We sought the biaxial strain in the (0001) plane at which the band gap of NaNbO3 (R3c) reaches 2.622 eV, within 0.006 eV. The band gap was calculated with PBEsol in VASP. Only 0, +0.8, +1.6 and +2.4 % are available as settings for the runs.

We started at +1.6 %. This gives 2.582 eV. Too low. The next run, at +2.4 %, shows which way to go: it gives 2.544 eV. A straight line through the last two runs points to about +0.76 %. The run at +0.8 %, the nearest setting, gives 2.621 eV. The target was 2.622 eV, and this result is within the tolerance. The search ended after three runs.

The table below lists all runs in the order in which they were made.

```
strain (%)  band gap (eV)
1.6                 2.582
2.4                 2.544
0.8                 2.621
```